## The Fermi velocity of MgZn2Ag (Heusler) as a function of pressure

At which pressure does the Fermi velocity of MgZn2Ag (Heusler) come to 12.681 ×10⁵ m/s, within 0.030 ×10⁵ m/s? We answer this with calculations using PBEsol in Quantum ESPRESSO. Only the settings 0, 4, 8 and 12 GPa were available for the calculations.

We start at 12 GPa, which gives 13.209 ×10⁵ m/s. With the first run at an extreme setting and its value too high, every remaining setting lies on one side of it. Of these, we take 8 GPa next, and it gives 12.958 ×10⁵ m/s. From the last two runs, a linear estimate gives about 3.6 GPa. We take the nearest available setting, 4 GPa, and obtain 12.786 ×10⁵ m/s. The straight line through the last two points meets the target at roughly 1.6 GPa. At 0 GPa, the closest available setting, the result is 12.677 ×10⁵ m/s. The result is within the tolerance, so the search is complete after four runs in total.